### Finding the biaxial strain in the (0001) plane that gives InSe (P-6m2) a target density

At which biaxial strain in the (0001) plane does the density of InSe (P-6m2) come to 5.54 g/cm³, within 0.01 g/cm³? Calculations with PBE+D3(BJ) in VASP 6.6.1 answer the question. A run is possible at -2.4, -1.6, -0.8 and 0 %, and at no setting in between or beyond.

We start at 0 % and obtain 5.49 g/cm³. So far the result is too low. Because stretching a crystal usually lowers its density, the next run uses -0.8 % and obtains 5.54 g/cm³. With this result inside the tolerance, the search is complete.